# A target longitudinal speed of sound among crystals of four elements

The search here runs through 11 crystals of four elements, looking for a longitudinal speed of sound of 3.95 km/s within 0.10 km/s. Each candidate is calculated in turn with PET-OMat-S+D3(BJ), using UPET.

The table below lists the mean atomic mass of each candidate, known beforehand.

| candidate | mean atomic mass (u) |
|---|---|
| RbKLa2Se4 (C2/m) | 90 |
| Cs2NaAlCl6 (Fm-3m) | 53 |
| Mg2Cd2HgSe5 (C2) | 87 |
| CsSrI2Cl (Pm) | 102 |
| Ag2BiPS4 (C2/m) | 73 |
| Cd6Te2SeS3 (P31m) | 92 |
| GaInCu2O4 (R-3m) | 47 |
| ZnAlGaSe4 (I-4) | 68 |
| YAl2InN4 (P2/m) | 39 |
| MgCdPb2P4 (I-4) | 84 |
| Al2GaIn2N5 (Cm) | 42 |

A useful pattern holds for crystals of four elements in earlier results: a higher mean atomic mass mostly comes with a lower longitudinal speed of sound. Starting with CsSrI2Cl, the calculation gives 2.49 km/s. To bring the value up, a crystal with a lower mean atomic mass is chosen: MgCdPb2P4, at 84 u. It gives 3.89 km/s. This crystal fits, and the search ends here.